Target: volume per atom of Ca2ZnN2 (I4/mmm) equal to 16.45 Å³, tolerance 0.03 Å³. Variable: strain along [110] under uniaxial stress. Method: PBE. Program: the unnamed code. Runs are available only at the following settings: -2.4, -1.2, 0, +1.2 and +2.4 %.

First run: setting 0 %, result 16.27 Å³. Because stretching a crystal usually gives it more volume, and the value obtained so far is too low, the search moves to +1.2 %. This run gives 16.39 Å³. Moving further in the same direction, to +2.4 %, gives 16.52 Å³. The search ends without a setting that satisfies the tolerance. Adjacent settings +1.2 % and +2.4 % bracket the target of 16.45 Å³, but both miss it by more than the tolerance. +1.2 % comes closest, with 16.39 Å³. By linear interpolation, the target would be reached at about +1.8 %.